**Pressure required for a target lattice parameter a in TiTaNb5N7 (I4mm)**

This memo describes a search for the pressure at which TiTaNb5N7 (I4mm) has a lattice parameter a of 3.047 Å, within 0.001 Å. Each run is a calculation with PET-MAD-S 1.6 in UPET 0.3.1. Runs are possible at 0, 2, 4 and 8 GPa and at no other setting.

Starting at 2 GPa, the calculation gives 3.066 Å. So far the result is too high. It is known that pressure usually shortens the lattice parameters, and this points to 4 GPa as the next setting. That run gives 3.060 Å. A linear estimate from the last two runs puts the target at about 8.3 GPa. We run the nearest available setting, 8 GPa, and get 3.047 Å. This is within the tolerance, so the search ends here after three runs.